### Search over share of As replaced by Sn for a target lattice parameter a of Al8SbAs7 (C2)

Calculations with r2SCAN in the unnamed code were used to find the share of As replaced by Sn giving Al8SbAs7 (C2) a lattice parameter a of 12.999 Å, within 0.008 Å. No runs were possible between or beyond the listed settings, which were 0, 3.57, 7.14 and 14.29 %.

The first run, at 3.57 %, gave 12.885 Å. Too low so far. One run alone could not show the direction, and a second was made at 14.29 %, with 12.997 Å. The result fell within the tolerance, and no further runs were needed.